## Screening crystals that contain potassium by elastic constant C11

The task is to identify which of 12 crystals that contain potassium has an elastic constant C11 within 9.0 GPa of 132.7 GPa, calculating the elastic constant C11 with MACE-MPA-0 in MACE 0.3.16 for one candidate at a time.

For each candidate, the volume per atom is known from earlier calculations:

```
candidate           structure  volume per atom (Å³)
KSrNbPO6                F-43m                 11.41
KSn2BiO6               P4/mmm                 13.72
K2NbBiO6                   R3                 16.90
Rb2KTa2NbO9              P3m1                 13.73
KPbBr3       cubic perovskite                 42.69
KYHf2O6                 Fm-3m                 13.84
KMg4As2P               P4/mmm                 24.63
KMg9Co2                P6/mmm                 23.84
KCa4AsO3                P-6m2                 24.22
KSbO2                    R-3m                 17.32
KFe2Sb2                I4/mmm                 22.83
CsKSnCl6                F-43m                 32.25
```

Earlier results for crystals that contain potassium show that those with a larger volume per atom mostly have a lower elastic constant C11. This guides the choice of candidates.

First, CsKSnCl6 is calculated. Its elastic constant C11 is 12.8 GPa. Below target, so the search moves to KFe2Sb2, with a smaller volume per atom (22.83 Å³), and obtains 44.6 GPa. To bring the value up, KYHf2O6 is chosen for its smaller volume per atom of 13.84 Å³. It yields 335.5 GPa. Joining the last two results by a straight line gives a volume per atom of roughly 20.11 Å³. Among those left, KSbO2 is nearest at 17.32 Å³. It yields 138.4 GPa. With this result the crystal in question is found, after four runs.